The question addressed here is what biaxial strain in the (001) plane gives Ga7Sb3P4 (Cm) a strain normal to the plane of 0.5 %, allowing a deviation of 0.1 %. It is answered by calculations with PET-MAD-S 1.6 in UPET. Calculations are available only at -1.5, -0.75, +0.75 and +1.5 %.

At +0.75 %, the initial calculation yields −0.6 %. So far the value is too low. It is known that a crystal that is stretched in a plane usually gets thinner across it. The search therefore continues with −1.5 %, and the result is 1.0 %.

Fitting a straight line to the two most recent points suggests about −0.80 %. The closest setting that can be used is −0.75 %, where the result is 0.5 %. As this lies within the tolerance around the target value, 0.5 %, the search stops here after three runs.

The following table gives all runs described above, in the order in which they were made.

```
strain (%)  normal strain (%)
0.75                     −0.6
−1.5                      1.0
−0.75                     0.5
```